## Finding a crystal with a given electron affinity among films with (001) faces that contain oxygen

Goal: one of 10 films with (001) faces that contain oxygen with an electron affinity of 3.4 eV, within 0.1 eV. Candidates are calculated singly with PBEsol in VASP.

Earlier calculations provide the band gap for all candidates, as follows.

| candidate | crystal structure | film | band gap (eV) |
|---|---|---|---|
| BeO(001) | P4_2/mnm | 13.4 Å | 5.5 |
| SiO2(001) | rutile | 9.4 Å | 2.4 |
| ZrTiO4(001) | C2/m | 14.4 Å | 2.6 |
| SrO(001) | rock salt | 10.3 Å | 2.5 |
| MnWO4(001) | P2/c | 5.0 Å | 1.6 |
| HfTiO4(001) | P2_1 | 10.2 Å | 2.5 |
| Ge3Sn2O10(001) | – | 7 Å, Sn at the surface | 0.2 |
| Hf3W2O10(001) | – | 8 Å, W at the surface | 0.1 |
| LiNbO3(001) | C2/c | 14.7 Å | 2.8 |
| HfO2(001) | rutile | 11.2 Å | 3.5 |

For films with (001) faces that contain oxygen, earlier results link a larger band gap to a lower value of electron affinity in most cases. I pick candidates with this in mind.

The search begins with ZrTiO4(001). Its electron affinity is 3.6 eV. That is too high, so I take a crystal with a larger band gap next: LiNbO3(001), whose band gap is 2.8 eV. It gives 3.5 eV. The result lies within the tolerance, so this crystal is the one sought.